# Adjusting biaxial strain in the (001) plane to reach a chosen minimum direct gap in GaAl3N4 (Cm)

Here the biaxial strain in the (001) plane is varied until the calculated minimum direct gap of GaAl3N4 (Cm) lies within 0.1 eV of 3.5 eV. All runs use LDA in SIESTA. Before these calculations, the crystal structures had been relaxed with a different method, PBEsol. Runs are possible only at the following settings: -1.2, 0, +1.2 and +2.4 %.

The initial run is made at 0 % and returns 3.7 eV. As the result is too high and the direction of change is not yet known, the workflow tries -1.2 % next and obtains 3.8 eV. A linear estimate based on the last two runs gives about +2.4 %, and the run at the nearest available setting, +2.4 %, results in 3.3 eV. Drawing a straight line through the two most recent results puts the target near +1.0 %, so the next run uses the closest available setting, +1.2 %, and obtains 3.5 eV. With this, the target of 3.5 eV is met within the tolerance, and no further runs are needed.